Among 13 crystals of space group I4/mmm, one with a formation energy within 0.06 eV/atom of -0.46 eV/atom is sought. Calculations are performed with SevenNet-0 in SevenNet 0.13.0 for a single candidate at a time.

The mean nearest-neighbour distance of each candidate is known from earlier calculations and is listed below.

```
candidate   mean nearest-neighbour distance (Å)
CsO2                                       1.93
Hf2TiC2O                                   2.20
KNi2Se2                                    2.58
Na2Li2I2O                                  2.34
Ta2Mo3                                     2.76
Zr3Hf2N5                                   2.26
LaRu2Si2                                   2.57
In2Cd5Ag                                   3.12
Na2HgS2                                    2.56
HfTi2Si2                                   2.53
LaPd2As2                                   2.71
MnNi4Cu3                                   2.53
Ga2Cu2SeS3                                 2.48
```

Among crystals of space group I4/mmm, a larger mean nearest-neighbour distance has in earlier results mostly gone with a higher formation energy, and the selection is guided accordingly.

Starting with Hf2TiC2O, one obtains a formation energy of -1.50 eV/atom. The value is below the target. A larger mean nearest-neighbour distance is therefore sought, and Ta2Mo3 (2.76 Å) is calculated next, giving -0.25 eV/atom. According to a linear estimate based on the last two results, the target corresponds to a mean nearest-neighbour distance of about 2.67 Å. LaPd2As2, at 2.71 Å, is the closest candidate remaining and gives -0.92 eV/atom. The screening stops here without a result. Taken together, the computed values and the selection rule indicate a mean nearest-neighbour distance between 2.71 Å and 2.76 Å for the wanted crystal, and none of the candidates still untried lies in that range. The value closest to the target of -0.46 eV/atom was -0.25 eV/atom, obtained for Ta2Mo3.